**Search across crystals that contain aluminium for a given net spin moment per atom**

This workflow searches 15 crystals that contain aluminium for a net spin moment per atom of 0.34 μB, accepting results within 0.06 μB. Each candidate is calculated in turn with r2SCAN in VASP. The crystal structures were relaxed beforehand with PBEsol.

For reference, the table below lists the density of states near the Fermi level of every candidate, taken from earlier calculations.

```
candidate    structure  DOS within 0.2 eV of the Fermi level (states/eV per atom)
Ti4CrAlN2        P-6m2                                                        0.5
NdAl2Ni           Cmcm                                                        0.6
MnAl2Cu         P4/mmm                                                        0.4
Al2Fe5            R-3m                                                        0.6
AlCoCu2           P4mm                                                        0.5
Al5CoW2         P4/mmm                                                        0.3
AlFe3H           Pm-3m                                                        0.5
Al3CoPt4          P3m1                                                        0.4
La3Mn3Al2C2      P-4m2                                                        0.6
Mn2AlCu           Pmmm                                                        0.6
VAlFeCo          F-43m                                                        0.5
Y2AlRuO6        P4/mmm                                                        0.2
Al4CoNiRh2      P4/mmm                                                        0.4
AlRuN2           P-4m2                                                        0.6
CrAlCo2        Heusler                                                        0.6
```

Among crystals that contain aluminium, a higher density of states near the Fermi level has mostly gone with a larger net spin moment per atom in earlier results. The search uses this to decide which candidate to try.

1. The search starts with Al4CoNiRh2. Its net spin moment per atom comes out at 0.04 μB.
2. The result lies below the target. We therefore move to a higher density of states near the Fermi level and try Ti4CrAlN2 (0.5 states/eV per atom), which gives 0.36 μB.

This is the crystal the search was looking for, so it ends here.